Among 14 crystals of space group Cm that contain phosphorus, which one has a density of 5.380 g/cm³, to within 0.080 g/cm³? Candidates are calculated one after the other with MACE-MPA-0 in MACE. The following table lists the candidates and their known mean atomic mass.

```
candidate      mean atomic mass (u)
AlInAsP                       61.92
B3AsPN                        25.39
HfGeSn2P4                     76.55
Al3In2P4N                     44.85
Ga3In3AsP5                    65.29
Al5BP3N3                      23.39
Ga6SbAs3PN                    67.49
Al8In2SbAs4P5                 51.09
In6BiSb2P3                   102.86
AlIn5P6                       65.58
AlIn2AsP2                     65.58
Ca2Si2AsP2Br3                 51.29
Ga3InSbP3                     67.33
AlGa5As2P4                    54.11
```

Among crystals of space group Cm that contain phosphorus, a higher mean atomic mass has mostly been found together with a higher density in earlier results, and the search is directed accordingly.

The first calculation is carried out for AlIn5P6 and yields a density of 4.256 g/cm³. The value lies below the target. The search therefore moves to In6BiSb2P3, whose mean atomic mass of 102.86 u is higher, and obtains 5.375 g/cm³. This is the crystal that was sought, and the search concludes here.